Among 13 crystals that contain silicon, we look for one whose density equals 7.504 g/cm³, within 0.100 g/cm³, calculating one candidate after another with PBE in VASP 6.6.1.

The following table gives the mean atomic mass of the candidates, known before the search.

| candidate | mean atomic mass (u) |
|---|---|
| Hf3Ta5Si8 (Pm) | 104.06 |
| W2SiGeO8 (Imm2) | 49.70 |
| Al2Fe6Si3Sn (P3m1) | 49.33 |
| VW2MoSi8 (P2/m) | 61.60 |
| Co2SiGe (P2_1/m) | 54.65 |
| Hf4SiGeSn2O16 (Pmmm) | 54.50 |
| Li4Zr2SiGeO10 (P-4m2) | 26.16 |
| Cr2MoSi (Ama2) | 57.01 |
| HfSiSn2O8 (Immm) | 47.67 |
| NiPdSiGe (Pmc2_1) | 66.46 |
| LiFe3Co3Si2Ge2 (R3m) | 50.25 |
| ScZr3Si4 (Imm2) | 53.87 |
| YNi2Si2 (I4/mmm) | 52.49 |

The search draws on earlier results for crystals that contain silicon, which show that a higher mean atomic mass mostly comes with a higher density.

For the first candidate, NiPdSiGe, the calculation yields a density of 7.652 g/cm³.

Too high, so we turn to VW2MoSi8, whose mean atomic mass of 61.60 u is lower. It gives 7.599 g/cm³.

With this result, the crystal matches the target, and the search finishes.